At which pressure does the change in volume per atom of Ba2ZrSnO6 (Fm-3m) come to -2.684 %, within 0.200 %? This is answered with calculations using PET-OMat-S in UPET 0.3.1. The choice is limited to 2, 4, 6 and 8 GPa, because runs were possible only at these settings.

A first run at 8 GPa results in -4.843 %. With the first run at the limit of the range and its value too low, only the settings on the far side were left to try. 6 GPa came next and gave -3.746 %. A linear estimate based on the last two runs points to about 4.1 GPa. We therefore run at 4 GPa, the closest available setting, and obtain -2.579 %. This meets the target within the tolerance, which ended the search.

The runs described so far are summarised below in the order in which they were made.

| pressure (GPa) | change in volume (%) |
|---|---|
| 8 | -4.843 |
| 6 | -3.746 |
| 4 | -2.579 |